Runs with r2SCAN+D3(BJ)-ATM in the unnamed code determine at which strain along [0001] under uniaxial stress the transverse strain of CdS (wurtzite) comes to 0.7 %, within 0.1 %. Runs are possible only at the following settings: -2, -1, +1 and +2 %.

A first run at +1 % yields -0.3 %. The current value is too low. It is known that a crystal that is stretched in one direction usually shrinks across it. The next setting is therefore -2 %, giving 0.7 %. That is close enough to the target, so the search stops here.